### Locating a target transverse speed of sound among crystals that contain caesium

Calculations with PET-MAD-S 1.6 in UPET 0.3.1 are made for one candidate at a time, to find which of 11 crystals that contain caesium has a transverse speed of sound of 2.405 km/s within 0.020 km/s. Known values of the mean atomic mass are given for all candidates in the following table.

| candidate | structure | mean atomic mass (u) |
|---|---|---|
| CsRbSCl6 | P4_2/mmc | 51.5 |
| CsHgCl3 | cubic perovskite | 88.0 |
| Cs3IBr2 | P-6m2 | 114.2 |
| CsTiTlCl6 | P3m1 | 66.4 |
| Cs4Hg2TeS3 | Pm | 115.7 |
| CsRbNaScF6 | P4_2/mmc | 40.0 |
| Cs2PdPt2S4 | C2/m | 99.0 |
| Cs4Pb4I9Br3 | Pm | 137.1 |
| Cs2Pt3S4 | Fmmm | 108.8 |
| CsPbF3 | cubic perovskite | 79.4 |
| CsReN2F2 | C2/c | 64.2 |

Earlier results for crystals that contain caesium show that a higher mean atomic mass mostly goes with a lower transverse speed of sound. This is used to guide the choice. For CsRbSCl6, taken first, the transverse speed of sound is found to be 1.638 km/s. As the value is too low, CsRbNaScF6 is calculated next, its mean atomic mass being lower at 40.0 u. The result is 2.399 km/s. This crystal matches the target of 2.405 km/s, and the search is stopped.